Target: a band gap of 4.6 eV, within 0.2 eV, among 15 crystals of four elements. Candidates are calculated sequentially with GLLB-SC in GPAW. All structures were first relaxed with LDA and then used unchanged in the calculations. The table below gives the known mean atomic mass of every candidate.

```
candidate,structure,mean atomic mass (u)
Zn2SiGeN4,Pc,35.94
ZrHf2TiO8,I-4,52.01
NaAg2PS4,I-42m,49.74
MgPbTeSe,P3m1,109.52
Al2GaInO6,Cm,33.45
Mg2TiGeO6,R3,26.51
ZrHfTi2O8,C222,41.12
Zn3CdSe3S,R3m,72.19
HfTiPb2O6,P4mm,73.68
Zn5Cd2HgS8,Pm,63.05
ZrHf2TiO8,Pm,52.01
InCuPI,R3m,84.06
Ba4Zr3HfO12,Im-3m,59.67
BaZr2PbO6,P4/mmm,62.30
ZnCdHgS3,Imm2,79.09
```

The choice of candidate is guided by earlier results for crystals of four elements: in these, the mean atomic mass and band gap mostly move in opposite directions, so a higher mean atomic mass points to a smaller band gap. For the first candidate, MgPbTeSe, the result is 1.8 eV. Since the value is too low, HfTiPb2O6 is tried next because of its lower mean atomic mass of 73.68 u. Its result is 4.1 eV. A linear estimate from the last two results suggests a mean atomic mass of roughly 65.89 u. The nearest remaining candidate is Zn5Cd2HgS8, at 63.05 u, which yields 2.5 eV. The rule of thumb fails for Zn5Cd2HgS8, whose result lies further from the target. The mean atomic mass alone does not decide the outcome, and the search carries on. As the value falls short of the target, a crystal with a lower mean atomic mass is chosen next. This is Zn2SiGeN4, at 35.94 u, and the result is 4.5 eV. As this falls within the tolerance, the search ends with this crystal after four runs.